# Which crystal fits? A target maximum atomic spin moment among films that contain palladium

Which of 10 films that contain palladium has a maximum atomic spin moment of 1.846 μB, within 0.090 μB? We calculate the maximum atomic spin moment for one candidate at a time. Each run uses PBEsol in VASP. We start from known values. The table shows the density of states near the Fermi level of each candidate, taken from earlier calculations.

```
candidate	crystal structure	film	DOS within 0.2 eV of the Fermi level (states/eV per atom)
NiPd(001)	C2/m	17.3 Å	1.5
Co4Pd3(100)	C2/m	15.6 Å	1.0
Ni2Pd(11-20)	CdI2 type	5.2 Å	1.9
Ni3Pd(110)	–	8 Å, Pd at the surface	1.7
Co2Pd(110)	I4/mmm	7.4 Å	1.1
CoNiPd(11-20)	P3m1	7.8 Å	1.2
FeNi2Pd(100)	I4/mmm	7.3 Å	1.1
Mn2AgPdAs2(001)	P-4m2	19.5 Å	0.5
CoPdSn2(10-10)	P-3m1	3.4 Å	1.2
FePd(11-20)	R-3m	6.7 Å	0.9
```

The choice is guided by earlier results for films that contain palladium. In those, the density of states near the Fermi level and the maximum atomic spin moment mostly move in opposite directions. A higher density of states near the Fermi level therefore points to a smaller maximum atomic spin moment.

We start with NiPd(001). The result is 0.818 μB. This is too low. So we pick a crystal with a lower density of states near the Fermi level: Co2Pd(110), with 1.1 states/eV per atom. It gives 1.898 μB. The result is close enough to the target. This crystal is the answer.